Which of 15 crystals of three elements has a density of 6.73 g/cm³, to within 0.20 g/cm³? We calculate the density for one candidate at a time, using PET-OMat-S in UPET 0.3.1. For each candidate we already know the mean atomic mass, as shown in the following table.

```
candidate         mean atomic mass (u)
Ti4Si3Ge (P2/m)                  43.54
Si3Pb2C5 (P3m1)                  55.87
Al2SeS (Pmn2_1)                  41.25
In2WB2 (Imm2)                    87.02
TaNbCo4 (F-43m)                  84.93
PdRuSi2 (P4/mmm)                 65.91
Ti2ZnSn (Pmmm)                   69.96
SmAlGe (I4_1md)                  83.32
GaIn3As4 (P-43m)                 89.23
K3NaHg8 (P3m1)                  145.42
TaNbO5 (C2/m)                    50.55
Te2SeO9 (P-3m1)                  39.85
SrCuO2 (P4/mmm)                  45.79
NaEuZn2 (P4/mmm)                 76.43
Cu2PdSn (Pmn2_1)                 88.06
```

Among crystals of three elements, earlier results show that a higher mean atomic mass mostly goes with a higher density. This trend helps us decide which candidate to try next.

Beginning with SrCuO2, we find 5.61 g/cm³. This is too low, so we turn to a crystal with a higher mean atomic mass: Si3Pb2C5, whose mean atomic mass is 55.87 u. It gives 6.83 g/cm³. This is the crystal we were looking for, and it took two runs to find it.